We want the biaxial strain in the (001) plane that brings the density of Ba3Ti2O7 (Fmm2) to 6.030 g/cm³. A deviation of up to 0.010 g/cm³ is accepted. The runs use PBEsol, in VASP. Bear in mind that the runs are limited to -1, 0, +1 and +2 %.

To begin, we take 0 %. This yields 6.119 g/cm³. The current value is too high. It is known that stretching a crystal usually lowers its density. This points towards +2 %, which gives 5.935 g/cm³. A straight line through the last two runs reaches the target at about +1.0 %. The nearest setting available is +1 %. It gives 6.027 g/cm³. Done. At +1 % we get 6.027 g/cm³, which meets the target of 6.030 g/cm³.